A target density among crystals that contain aluminium

We're looking through 12 crystals that contain aluminium for a density of 11.13 g/cm³, with a tolerance of 0.30 g/cm³. The density of each candidate is calculated with MS2 in VASP as we go. What we have to start with is the mean atomic mass of each one:

```
candidate          structure  mean atomic mass (u)
Al3SbAsP                  Cm                    51
MnAl               CsCl type                    41
Al5AgTe8               F-43m                    90
Al2CoCu               I4/mmm                    44
GaAlP2                   R3m                    40
Al3Ru3W2               P-6m2                    94
AlN                 wurtzite                    20
LaAlO3      cubic perovskite                    43
ScAlN2                  Pmmn                    25
AlPt               CsCl type                   111
Al5NiCuPt2              P3m1                    72
Sc8AlInN10               P-1                    32
```

Going by earlier results for crystals that contain aluminium, those whose mean atomic mass is higher mostly have a density that is higher. That steers the next pick.

1. We start with Sc8AlInN10, whose density comes out as 4.72 g/cm³.
2. The result lies below the target. The next candidate therefore has a higher mean atomic mass, namely Al3Ru3W2 at 94 u, and gives 10.98 g/cm³.

Here we have it: this crystal is the one we wanted.